Which of 15 crystals that contain hafnium has a mean nearest-neighbour distance of 2.16 Å, within 0.04 Å? The mean nearest-neighbour distance is calculated with PBEsol in VASP, one candidate at a time.

For all candidates, the mean atomic mass is known in advance. The values are as follows.

```
candidate            mean atomic mass (u)
Hf2NbAlO8 (Cmm2)                       50
ZrHf2V2O10 (R3m)                       47
ZrHfNb4 (F-43m)                       107
HfCrN2 (P-6m2)                         65
HfRhGe (P-62m)                        118
HfSi5N8 (R-3m)                         31
Hf2Mo2N3 (R3m)                         84
Hf4AlGe (I422)                        136
Hf2ZnC (P6_3/mmc)                     109
LiMg14Hf (Amm2)                        33
NaHf2BiO6 (P4mm)                       68
HfZnGa (P-62m)                        105
Ca3HfTiO7 (I4mm)                       38
Ba2Zr3HfSn2O12 (Cm)                    58
HfVCd (I4mm)                          114
```

For crystals that contain hafnium, earlier results indicate that the mean nearest-neighbour distance is mostly larger where the mean atomic mass is higher. This serves as a guide. HfVCd is calculated first and gives a mean nearest-neighbour distance of 2.86 Å. This is too high, so a crystal with a lower mean atomic mass is next: Hf2NbAlO8, with 50 u. It gives 1.97 Å. A straight line through the two most recent points reaches the target at a mean atomic mass of roughly 64 u. The nearest candidate left is HfCrN2, at 65 u, and its result is 2.10 Å. Joining the last two results by a straight line gives a mean atomic mass of about 72 u for the target. NaHf2BiO6, whose mean atomic mass is 68 u, is the nearest remaining choice and gives 2.10 Å. This is too low, so a crystal with a higher mean atomic mass is next: Hf2Mo2N3, with 84 u. It gives 2.16 Å. The search is complete. This crystal is the one that was looked for.